### Adjusting share of Cd replaced by Hg to bring CdS (rock salt) to a target density

For CdS (rock salt) I look for the share of Cd replaced by Hg that brings the density to 6.193 g/cm³, give or take 0.200 g/cm³, using WC in Quantum ESPRESSO. Runs are possible at 0, 25, 50, 75 and 100 % only, so I have to work with those points.

Starting point: 100 %, giving 9.460 g/cm³. Result of the first run too high, and that run used the extreme setting at its end of the range. So I can only move one way. 50 % gives 7.772 g/cm³. Taking the last two points as a straight line puts the target at roughly 3 %, so I go to 0 %, the nearest setting. It gives 6.053 g/cm³. The result matches the target of 6.193 g/cm³ closely enough, so I end the search.

All runs described above are listed below in the order I made them.

```
share replaced (%),density (g/cm³)
100,9.460
50,7.772
0,6.053
```